# Dependence of the lattice parameter c of Sr3SiS (P3m1) on pressure

The question addressed was at what pressure the lattice parameter c of Sr3SiS (P3m1) would be 7.4062 Å, with a tolerance of 0.0400 Å. It was answered by a series of PBEsol calculations in the unnamed code. No settings other than 0, 1, 2 and 4 GPa could be used for the runs.

The first run, at 1 GPa, gave 7.8426 Å. The current value was too high, and because pressure usually shortens the lattice parameters, the search turned to the side this implied. At 2 GPa the result was 7.6589 Å.

A straight line through the last two results reached the target at about 3.4 GPa. The nearest available setting was 4 GPa, which gave 7.4217 Å. As this was within the tolerance, the search stopped at that point.